We want to find, among 12 crystals that contain aluminium, one whose bulk modulus is 49 GPa to within 6 GPa. Each candidate is calculated in turn with MACE-MPA-0 in MACE.

Earlier calculations give the formation energy for every candidate, as listed in the following table.

```
candidate   structure  formation energy (eV/atom)
AlN         rock salt                      -1.290
AlAs             Pa-3                      -0.340
Al3InSb3As        R3m                      -0.195
YbLuAl2O6       P-3m1                      -3.177
Th2Al5Pt         Amm2                      -0.604
AlBSbAs            Pm                       0.124
YAl2Cu3O6        C2/m                      -2.237
Al2Co            P2/m                      -0.340
Cr6AlGa          Pm-3                      -0.039
TiAl2GaO6          R3                      -2.777
Y5Al3O12          P-1                      -3.441
AlGaBP3        C222_1                      -0.311
```

Since earlier results for crystals that contain aluminium show that a higher formation energy mostly goes with a lower bulk modulus, this trend serves as a guide in the search.

The first candidate is YAl2Cu3O6, and its bulk modulus comes out as 140 GPa. This is too high, so we turn to a crystal with a higher formation energy: Al3InSb3As, with -0.195 eV/atom. It gives 51 GPa. The result agrees with 49 GPa within the tolerance, so this is the crystal that was sought.